Finding the biaxial strain in the (10-10) plane that gives ZnS (P6_3mc) a chosen volume per atom

Which biaxial strain in the (10-10) plane gives ZnS (P6_3mc) a volume per atom of 18.76 Å³, within 0.04 Å³? To find out, we calculate the volume per atom with r2SCAN in the unnamed code at several settings. We can carry out runs at -3.6, -2.4, -1.2 and 0 % and at no other settings.

Starting at 0 %, we find 19.57 Å³.

So far the value is too high. Physics gives a clear hint here: stretching a crystal usually gives it more volume. Following that hint, we move to -2.4 % and obtain 19.02 Å³.

The last two points, joined by a straight line, reach the target at about -3.5 %. At -3.6 %, the nearest setting, the result is 18.75 Å³.

This is within the tolerance, and the search ends here after three runs.

All of these runs are gathered in the table that follows, listed in the order in which they were done.

\begin{tabular}{lr}
\hline
strain (\%) & volume per atom (Å³) \\
\hline
0 & 19.57 \\
-2.4 & 19.02 \\
-3.6 & 18.75 \\
\hline
\end{tabular}